Calculations with MACE-MPA-0 in MACE determine at which pressure the volume per atom of Hf2WMo3N6 (P3m1) comes to 10.63 Å³ within 0.01 Å³. The available settings are limited to 0, 1.5, 3, 4.5 and 6 GPa.

At 4.5 GPa, the first calculation yields 10.58 Å³.

The current value is too low. Since pressure lowers the volume per atom, the next run uses 1.5 GPa and gives 10.68 Å³.

From a straight line through the two most recent runs, the target lies at roughly 3.0 GPa. At 3 GPa, the closest available setting, we find 10.63 Å³.

This lies within the tolerance of the target, and the search ends here.